Using PET-OMAD-S in UPET 0.3.1, the transverse speed of sound is calculated for candidates from a set of 11 crystals that contain silicon, one after another, until one reaches 2.117 km/s within 0.100 km/s.

The table below lists the mean nearest-neighbour distance of each candidate, taken from earlier calculations.

```
candidate	mean nearest-neighbour distance (Å)
SiSe2 (Cc)	2.29
Si3GeC2 (C222_1)	1.99
Si8Ge2SnC (C2)	2.21
Si9GeC2 (Cm)	2.07
Co4Si3Ge (R3)	2.31
SiSnPbC (Pm)	2.35
Si9Sn (I-4)	2.37
SrAg2Si2 (I4/mmm)	2.63
Si4Ge4SnC (Imm2)	2.30
ZrPtSi (half-Heusler)	2.63
La2AlSi (Amm2)	2.86
```

Among crystals that contain silicon, a larger mean nearest-neighbour distance has mostly gone with a lower transverse speed of sound in earlier results, and the search makes use of this.

For the first candidate, Si3GeC2, the calculated transverse speed of sound is 5.455 km/s. Because the last result is too high, the search moves to a crystal with a larger mean nearest-neighbour distance, namely SrAg2Si2 (2.63 Å). The result is 2.696 km/s. A linear estimate from the last two results suggests a mean nearest-neighbour distance of roughly 2.76 Å. The closest remaining candidate is La2AlSi (2.86 Å), which yields 2.029 km/s. Since this result is within the tolerance of the target value, the search among the candidates is complete.